**Fermi velocity among crystals that contain sulfur**

This entry seeks, among 10 crystals that contain sulfur, one with a Fermi velocity of 3.103 ×10⁵ m/s, within 0.300 ×10⁵ m/s. The Fermi velocity is calculated for one candidate at a time with r2SCAN in GPAW.

The table lists the candidates with their known mean atomic masses.

```
candidate    structure  mean atomic mass (u)
InS          CsCl type                 73.44
CuS        zinc blende                 47.80
InS        zinc blende                 73.44
TaS             I4_1md                106.50
PtS          rock salt                113.57
BeCuS2           P-4m2                 34.17
ZrS          NiAs type                 61.64
GaAuS2           P-3m1                 82.70
ZnPbTeS         P4/mmm                108.06
Zn2SeS            R-3m                 60.45
```

The choice is guided by earlier results for crystals that contain sulfur: those with a higher mean atomic mass mostly have a higher Fermi velocity.

The first candidate is InS (CsCl type), with a Fermi velocity of 11.285 ×10⁵ m/s. With the result too high, BeCuS2 is chosen for its lower mean atomic mass of 34.17 u. It returns 2.966 ×10⁵ m/s. Here the crystal that was looked for is found, and no further candidates are needed.